**Matching a target minimum direct gap within crystals that contain indium**

The target is a minimum direct gap of 2.73 eV, within 0.10 eV, among 15 crystals that contain indium. We evaluate the candidates singly with r2SCAN in the unnamed code. Each candidate already has a calculated volume per atom, shown in the table.

| candidate | volume per atom (Å³) |
|---|---|
| LuGaIn2O6 (R3) | 12.1 |
| AlGaIn2O6 (P-6m2) | 11.2 |
| AlInSbAs (P3m1) | 28.9 |
| Al2GaInN4 (P-6m2) | 11.6 |
| AlIn3Sb3P (R3m) | 31.1 |
| Ga2In2As3P (R3m) | 24.9 |
| ZrIn2F6 (C2/m) | 19.4 |
| Sc3GaIn2N6 (R3) | 14.1 |
| CsInS2 (I4/mcm) | 30.7 |
| ScGa2InO6 (P-3m1) | 11.2 |
| AlGa3In2N6 (P31m) | 12.5 |
| AlIn3N4 (Pm) | 14.2 |
| AlGa2In3As6 (C222) | 25.5 |
| GaIn3Te4 (I-42m) | 32.2 |
| In5BP6 (Cm) | 22.8 |

The search draws on earlier results for crystals that contain indium, in which the minimum direct gap is mostly smaller where the volume per atom is larger.

Our first calculation, on GaIn3Te4, returns 0.17 eV. Since the value lies below the target, we choose a smaller volume per atom and calculate Sc3GaIn2N6 (14.1 Å³), which gives 2.01 eV. The value falls short, so we move to AlGaIn2O6, with a smaller volume per atom of 11.2 Å³. It returns 2.82 eV. With this result the search finds its crystal and stops after three runs.